The task is to find the biaxial strain in the (0001) plane at which the minimum direct gap of ZnSiN2 (P3m1) reaches 2.075 eV, within 0.020 eV. This is answered by calculations with B3LYP in VASP. Prior to the calculations, each crystal structure had been relaxed with PBE. Runs are possible at -1.2, 0, +1.2 and +2.4 %, and at no intermediate or other setting.

The initial calculation at -1.2 % yields 2.448 eV. The first run, at the extreme setting, gave a value that was too high, which leaves only one direction open. The run at 0 % comes next and yields 2.344 eV.

Taking the last two runs and assuming a straight line, the target is expected near +3.1 %. The nearest possible setting is +2.4 %, and it gives 2.075 eV. The result agrees with the target of 2.075 eV within the tolerance, so the search is complete after three runs.